## Finding the strain along [100] under uniaxial stress that gives TaMoN (P4/nmm) a chosen uniaxial stress

Calculations with PBE in VASP determine the strain along [100] under uniaxial stress that brings the uniaxial stress of TaMoN (P4/nmm) to 3.7 GPa within 0.7 GPa. Runs are possible only at -1.6, -0.8, +0.8 and +1.6 %.

First run at +1.6 % gives 6.7 GPa. Current value: too high. Because more stretching needs more tensile stress, the search moves to +0.8 % and obtains 3.4 GPa. That matches 3.7 GPa within tolerance, and the search stops here, after two runs.